At what pressure does the volume per atom of Bi2Te3 (R-3m) reach 30.251 Å³, within 0.100 Å³? Calculations with PET-OMAD-S in UPET answer the question. Runs were possible at a fixed set of values, namely 0, 1, 2 and 3 GPa.

We start at 0 GPa. The result is 32.272 Å³. The value stands too high at this point. Because pressure lowers the volume per atom, the right move is clear. The search goes to 1 GPa. There it finds 31.440 Å³. The last two runs define a straight line. It hits the target at roughly 2.4 GPa. At 2 GPa, the nearest setting, the value is 30.836 Å³. Drawing a straight line through the last two results points to about 3.0 GPa. The closest setting we can use is 3 GPa. It gives 30.306 Å³. This meets the target closely enough, and the search ends.